The question was at which strain along [001] under uniaxial stress the band gap of Zn3Te2Se (I-4m2) reached 0.851 eV, within 0.009 eV. It was answered with LDA calculations in Quantum ESPRESSO. The geometries used here came from an earlier relaxation with PBEsol. Runs were available for -1.2, 0, +1.2 and +2.4 %, and only for these.

The first run, at 0 %, gave 0.909 eV.

The first value exceeded the target, and a second run at +1.2 % was needed to find the direction. It gave 0.867 eV.

The direction was right but the target was not yet reached, so a run at +2.4 % followed, giving 0.822 eV.

Between the neighbouring settings +1.2 % and +2.4 %, the results bracketed the target of 0.851 eV, yet neither lay within the tolerance. The nearer of the two was +1.2 %, at 0.867 eV. Interpolating in a straight line gave about +1.6 % for the target.

The table below lists each run described above, in chronological order.

| strain (%) | band gap (eV) |
|---|---|
| 0 | 0.909 |
| 1.2 | 0.867 |
| 2.4 | 0.822 |